Here 15 crystals that contain germanium are checked one at a time for a mean nearest-neighbour distance of 2.32 Å, to within 0.03 Å, using MACE-MPA-0+D3(BJ) in MACE 0.3.16.

For guidance, here is the known mean atomic mass of each candidate.

```
candidate            mean atomic mass (u)
HfGeO4 (F-43m)                         53
Si3GeO8 (C2)                           24
GeO2 (P6_222)                          35
Zn2Cd2GePbO8 (Pmm2)                    55
GeO2 (P3_121)                          35
Si3GeSn4O16 (Pmm2)                     37
SiGe2SnO8 (Cmm2)                       35
MgAg2GeS4 (Ama2)                       55
Zr3TiNi4Ge4 (P-43m)                    71
Ge3SnO7 (C2)                           41
In2Ge2O7 (Fd-3m)                       44
SrGeO3 (R32)                           42
Be2SiGeAsP3 (P1)                       36
HfTi2GeO8 (Pmm2)                       40
Si2GeSnO8 (P3)                         31
```

The choice is guided by earlier results for crystals that contain germanium. There, crystals with a higher mean atomic mass mostly had a larger mean nearest-neighbour distance. Candidate one is Be2SiGeAsP3, which gives 2.18 Å. The result is too low. We move to In2Ge2O7, whose mean atomic mass is higher at 44 u, and get 1.96 Å. The rule of thumb fails for In2Ge2O7, whose result moved away from the target. The mean atomic mass is clearly not the whole story. Since the result is too low, we turn to MgAg2GeS4, which has a higher mean atomic mass (55 u). It gives 2.32 Å. This is the crystal we were looking for, so the search stops here.